To find a crystal with an elastic constant C11 of 55.0 GPa (within 10.0 GPa) among 10 crystals of two elements, I ran WC calculations in Quantum ESPRESSO, one candidate after another.

For each candidate, the volume per atom is known from earlier work, and I've listed it below.

```
candidate             volume per atom (Å³)
Al2Co (antifluorite)                14.684
IrSi2 (fluorite)                    15.353
GaN (rock salt)                      9.470
LaS (rock salt)                     24.561
ScN (rock salt)                     11.177
ZrZn3 (Cu3Au type)                  16.006
HgSe (zinc blende)                  29.050
Au2O (Pn-3m)                        17.219
LaMg (CsCl type)                    29.951
GeSe (rock salt)                    21.589
```

Past results for crystals of two elements show the volume per atom and elastic constant C11 moving in opposite directions for the most part, with a larger volume per atom generally meaning a lower elastic constant C11. That shaped the order of the search. ZrZn3 was calculated first and gave an elastic constant C11 of 148.5 GPa. Being above the target, this pointed towards a larger volume per atom, so I took GeSe next, with a volume per atom of 21.589 Å³, and got 188.2 GPa. GeSe went the wrong way, contrary to the rule of thumb, which shows that the volume per atom is not the whole story. With the result too high, I turned to LaMg, which has a larger volume per atom (29.951 Å³), and obtained 48.6 GPa. This crystal fits the target, so no further candidates needed checking.